The task is to find the share of S replaced by Te at which Cu2HgGeS4 (I-42m) has a lattice parameter a of 6.04 Å, to within 0.03 Å, using calculations with r2SCAN in VASP. Only 0, 25, 50, 75 and 100 % are available as settings for the runs, and any answer must be chosen from among them.

A first run at 100 % gives a value of 6.19 Å.

Since the first run already sat at an end of the range and came out too high, the search can only move the other way. 75 % gives 6.03 Å. This meets the target of 6.04 Å within the tolerance, and the search is complete.